For CdS (NiAs type), the electron affinity depends on the thickness of a film with (11-20) faces. This search finds the thickness of a film with (11-20) faces that gives an electron affinity of 4.57 eV, within 0.03 eV. The calculations are done with vdW-DF-cx in VASP 6.6.1. PBE was used for an earlier relaxation of the crystal structures. Runs are possible only at the following settings: 3.8, 7.6, 11.5 and 15.3 Å.

The starting setting is 7.6 Å. The calculated value there is 4.86 eV. This value is too high. A single run does not show which direction lowers it. A second run is therefore made at 15.3 Å. It gives 5.12 eV.

The last step went in the wrong direction. The next run is at 3.8 Å, on the other side. It gives 4.58 eV. This value lies within the tolerance. The search is complete after three runs.